Our aim is a density of 9.42 g/cm³ for Mo2N (I4_1/amd), within 0.02 g/cm³, by choosing the biaxial strain in the (001) plane. We find the right setting through PET-OMAD-S calculations done with UPET. Keep in mind that runs are possible at 0, +1.2, +2.4 and +3.6 % and at no other settings.

We begin at 0 %, which gives 9.69 g/cm³.

We know that stretching a crystal usually lowers its density. With the current value too high, this points to +2.4 % as the next setting, and the run there gives 9.43 g/cm³. With this, the target of 9.42 g/cm³ is met within the tolerance, and we stop.